# Searching crystals of space group R-3m for a target maximum zone-centre phonon frequency without LO shift

Which of these 12 crystals of space group R-3m has a maximum zone-centre phonon frequency without LO shift of 434.0 cm⁻¹, to within 20.0 cm⁻¹? We find out by calculating candidates one after another with WC in SIESTA 5.4.2. Earlier calculations give the following mean nearest-neighbour distance for each candidate.

| candidate | mean nearest-neighbour distance (Å) |
|---|---|
| BaGeF6 | 1.954 |
| LuTeF | 2.645 |
| Ta2Al3Co | 2.590 |
| LaCuO2 | 1.955 |
| NiPdO2 | 1.938 |
| MgGa2As2 | 2.561 |
| MgGa2P2 | 2.485 |
| RbLaS2 | 3.013 |
| CoCu | 2.466 |
| Al2NiAg | 2.557 |
| TiCuO2 | 1.910 |
| MgGa2Sb2 | 2.685 |

For crystals of space group R-3m, earlier results point to a trend: as the mean nearest-neighbour distance goes up, the maximum zone-centre phonon frequency without LO shift mostly goes down. So a larger mean nearest-neighbour distance suggests a lower maximum zone-centre phonon frequency without LO shift, and we pick accordingly. We start with Ta2Al3Co. Its maximum zone-centre phonon frequency without LO shift is 563.1 cm⁻¹. The result is above target, so a larger mean nearest-neighbour distance is called for. MgGa2Sb2 has 2.685 Å and comes out at 251.4 cm⁻¹. A linear estimate from the last two points lands at about 2.629 Å for mean nearest-neighbour distance. The closest remaining candidate is LuTeF (2.645 Å), which gives 434.6 cm⁻¹. That matches the target of 434.0 cm⁻¹, and the search ends with this crystal.